For BN (zinc blende), the pressure is sought that gives a width of the top valence band of 6.49 eV, with a tolerance of 0.02 eV. All runs use PBE in the unnamed code. The available settings are limited to -1, 0, 2.1, 9 and 22.5 GPa, and each run uses one of these.

At 0 GPa the first result is 6.45 eV.

With the result below the target and only one point available, a probe at 9 GPa follows and yields 6.61 eV.

On a linear estimate the target lies at about 2.2 GPa. Of the settings available, 2.1 GPa is nearest. It gives 6.49 eV.

That lies within the tolerance, and no further runs are needed.

All calculations performed are summarised in the following table, in chronological order.

| pressure (GPa) | top valence band width (eV) |
|---|---|
| 0 | 6.45 |
| 9 | 6.61 |
| 2.1 | 6.49 |